Finding the biaxial strain in the (010) plane that gives AlGa2InO6 (Cm) a target band gap

You vary the biaxial strain in the (010) plane for AlGa2InO6 (Cm) until its band gap comes to 1.738 eV within 0.020 eV. The calculations run in Quantum ESPRESSO with PBEsol. You can run the calculation only at -1.5, -0.75, 0, +0.75 and +1.5 %.

A first calculation at 0 % gives 1.922 eV. This lies too high. To learn which way the value moves, a second run at +0.75 % follows, giving 1.828 eV. From a linear estimate, the target lies at about +1.47 %. You run the nearest setting, +1.5 %, which gives 1.734 eV. That meets the target within the tolerance. The search ends here, after three runs.